## The search for a specified maximum zone-centre phonon frequency without LO shift among crystals that contain palladium

We look among 13 crystals that contain palladium for one with a maximum zone-centre phonon frequency without LO shift of 1937 cm⁻¹, within 20 cm⁻¹. The candidates are calculated one after the other with LDA, using SIESTA 5.4.2.

The mean atomic mass is already known for every candidate and is listed in the table below.

```
candidate           mean atomic mass (u)
PdF2 (rutile)                         48
Li2PdH4 (I4/mmm)                      18
Pd2NCl (P-4m2)                        66
PdO (P4_2/mmc)                        61
MgPd (CsCl type)                      65
CuAuPd4Sn2 (Pmmm)                    115
CuPdO2 (R-3m)                         50
CoPdO2 (R-3m)                         49
PdPtTeSe (Pmm2)                      127
Fe2CoPd (P4/mmm)                      69
InAu2Pd (P4/mmm)                     154
PdPt3 (Cu3Au type)                   173
TaPd (CsCl type)                     144
```

For crystals that contain palladium, previous results indicate that the maximum zone-centre phonon frequency without LO shift is mostly lower where the mean atomic mass is higher. The search makes use of this when choosing the next crystal.

We start with InAu2Pd. Its maximum zone-centre phonon frequency without LO shift is 179 cm⁻¹.

As the result lies below the target, the next choice is Li2PdH4, with a lower mean atomic mass of 18 u. It gives 1928 cm⁻¹.

This is the crystal that was sought, so the search stops after two runs.